At which strain along [001] under uniaxial stress does the mean nearest-neighbour distance of TiO2 (P4_2/mnm) come to 1.9609 Å, within 0.0008 Å? This is determined with PBEsol in Quantum ESPRESSO 7.5. Runs exist for 0, +1, +2 and +3 % and for no other setting.

We start at 0 %, which gives 1.9432 Å. Because stretching a crystal usually moves its atoms apart, a value that is too low calls for +2 %. This gives 1.9586 Å.

Right direction, but not far enough. The next run, at +3 %, gives 1.9605 Å. The result matches the target of 1.9609 Å within tolerance, and no further runs are needed.